**Searching crystals that contain zirconium for a given maximum zone-centre phonon frequency without LO shift**

In this exercise I search 8 crystals that contain zirconium for a maximum zone-centre phonon frequency without LO shift of 356.8 cm⁻¹, within 20.0 cm⁻¹, calculating one candidate at a time with PET-OMAD-S in UPET 0.3.1.

The table below lists the bulk modulus of each candidate, taken from earlier calculations.

| candidate | bulk modulus (GPa) |
|---|---|
| ZrHf3CN3 (Pm) | 227.0 |
| ZrTaN2 (Pmma) | 273.7 |
| ZrTi4N5 (I4/m) | 250.4 |
| Mg2ZrTiS6 (R3) | 75.0 |
| CsRbZrI3Br3 (C2) | 9.8 |
| ZrAlNi2 (Heusler) | 151.5 |
| ZrGeO4 (I4_1/a) | 217.7 |
| ZrGeC2 (P3m1) | 147.8 |

Among crystals that contain zirconium, earlier results show that a higher bulk modulus mostly comes with a higher maximum zone-centre phonon frequency without LO shift. So I use the bulk modulus to decide which candidate to try.

The first candidate is ZrHf3CN3, and its maximum zone-centre phonon frequency without LO shift comes out as 691.7 cm⁻¹. This is too high, so I take a crystal with a lower bulk modulus next: Mg2ZrTiS6, whose bulk modulus is 75.0 GPa. It gives 351.4 cm⁻¹. This is the crystal I was looking for, so the search ends after two runs.